Matching a wanted density within a set of crystals that contain scandium

Which of 15 crystals that contain scandium has a density of 6.1 g/cm³, within 0.1 g/cm³? The density is calculated for one candidate at a time with PET-OMat-S in UPET 0.3.1. The mean atomic mass of each candidate is already known and is listed below.

```
candidate     structure  mean atomic mass (u)
ScVSn2O6         P4/mmm                    43
ScIr2       cubic Laves                   143
CaMgSc4Se8        F-43m                    63
ScCdSi            P-6m2                    62
Li2ScGaO4          C2/m                    24
Sc6BiSb           P-6m2                    75
Y2ScInN4           R-3m                    49
Sc5FeN6           P-3m1                    30
ScGaO3         P6_3/mmc                    33
Sc3BN4             P3m1                    25
ScInN2             R-3m                    47
ScCo4Si           P-6m2                    51
Sc3Zn        Cu3Au type                    50
LaScBi2O6            R3                    70
LuSc            WC type                   110
```

Earlier results for crystals that contain scandium show that those with a higher mean atomic mass mostly also have a higher density. This relation guides the choice of the next candidate.

Li2ScGaO4 is calculated first. Its density is 4.1 g/cm³.

Being too low, the last result points to a higher mean atomic mass. Y2ScInN4, with 49 u, is calculated next and gives 6.1 g/cm³.

With this result inside the tolerance, the crystal is identified and the search stops.